At which biaxial strain in the (0001) plane does the mean nearest-neighbour distance of NaCoO2 (R-3m) come to 2.0327 Å, within 0.0020 Å? Calculations with PBEsol in Quantum ESPRESSO 7.5 answer this. Runs are available only at the following settings: -2, -1, 0, +1 and +2 %.

The first calculation is done at +2 % and comes out at 2.0425 Å. So far the result is too high. It is known that stretching a crystal usually moves its atoms apart, which points the search toward 0 %. That run gives 2.0244 Å.

A straight line through the last two runs reaches the target at about +0.9 %. The nearest available setting is +1 %, which gives 2.0334 Å. This is close enough to 2.0327 Å, so no further runs are needed.